## Finding the biaxial strain in the (0001) plane at which Sc4Al3N7 (R-3m) reaches a target in-plane stress

Here the task is to tune the biaxial strain in the (0001) plane until the in-plane stress of Sc4Al3N7 (R-3m) is -5.2 GPa, within 1.0 GPa. The runs are done with PBEsol in VASP 6.6.1. You can only run the calculation at the following settings: -2, -1, +1 and +2 %.

We start at +2 % and get 10.2 GPa. At this point the result is too high, and more stretching needs more tensile stress. The search therefore continues with +1 %, which yields 5.3 GPa. From a straight line through the last two points, the target should lie near -1.1 %. The closest setting we can use is -1 %, and there the result is -5.7 GPa. That is close enough to the target of -5.2 GPa, and we stop after three runs.